**Screening crystals of three elements for a target bulk modulus**

Which of these 12 crystals of three elements has a bulk modulus of 82.74 GPa, within 5.00 GPa? We calculate the bulk modulus one candidate at a time, using PET-OMat-S in UPET 0.3.1.

From earlier calculations, the volume per atom of every candidate is known. It is listed below.

```
candidate	volume per atom (Å³)
LiMgSn (half-Heusler)	21.9
HfTi2N3 (P-3m1)	10.4
Al3As3N8 (Pm)	12.1
AlFeCo2 (Cmcm)	11.6
Zn2Re2O7 (Fd-3m)	11.9
ThGd2Fe9 (R3m)	15.4
Fe4Co5Ni (P4/mmm)	11.3
Y2AlN3 (Immm)	12.9
YAl3N4 (Cmmm)	10.1
CrCdF4 (I4/mcm)	13.4
WSiC2 (R3m)	11.7
HfNiF6 (Fm-3m)	16.2
```

Earlier results for crystals of three elements show that a larger volume per atom mostly goes with a lower bulk modulus. This guides the choice.

Run 1 is Al3As3N8. The bulk modulus comes out at 122.44 GPa.

The result is above target. We move to a larger volume per atom and pick CrCdF4 (13.4 Å³). Result: 84.26 GPa.

The target was 82.74 GPa. This crystal meets it, so the search stops.